At what strain along [100] under uniaxial stress does the density of Bi2SeO2 (I4/mmm) come to 9.435 g/cm³, within a tolerance of 0.006 g/cm³? Calculations with PET-MAD-S 1.6 in UPET 0.3.1 are used to find out. Calculations for this entry are available only at -1.5, -0.75, 0, +0.75 and +1.5 %.

At 0 %, the starting point, the calculation yields 9.464 g/cm³. The value so far is too high, and since stretching a crystal usually lowers its density, the next setting to try is +0.75 %, which gives 9.436 g/cm³. This meets the target of 9.435 g/cm³ within the tolerance, and the search is complete.